### A screen of crystals of space group Cm for a chosen minimum direct gap

Among 10 crystals of space group Cm, we look for one whose minimum direct gap comes to 1.92 eV, with a tolerance of 0.07 eV. We compute the minimum direct gap candidate by candidate, using rSCAN in VASP 6.6.1. The crystal structures come from an earlier relaxation with PBEsol. The following table gives the mean atomic mass for each candidate, which is known before the search.

```
candidate    mean atomic mass (u)
YSc3InN5                    40.86
AlIn3As2P2                  72.90
Ga5InP6                     54.11
Al3Ga3InAs7                 66.38
Al3Ga3InSb7                 89.80
SnPbTeSe                   133.12
ZnCd3Se4                    89.81
Ge5Te3S2                    81.01
Al3Ga3InN7                  35.93
Ge4SnTe3Se2                 95.00
```

The choice follows a trend from earlier results. In crystals of space group Cm, the minimum direct gap is mostly smaller when the mean atomic mass is higher.

We start with Ge4SnTe3Se2, whose minimum direct gap comes out at 0.19 eV. The value falls short of the target. We therefore try Al3Ga3InN7, which has a lower mean atomic mass of 35.93 u, and obtain 2.26 eV. The last two results suggest, by a straight line, a mean atomic mass of about 45.63 u for the target. Among the candidates left, YSc3InN5 (40.86 u) is nearest, and its result is 1.63 eV. For the target of 1.92 eV, the rule and the results so far narrow the mean atomic mass to the range between 35.93 u and 40.86 u. None of the remaining candidates lies in that range, so the search finds no crystal. YSc3InN5's value of 1.63 eV is the closest I obtain.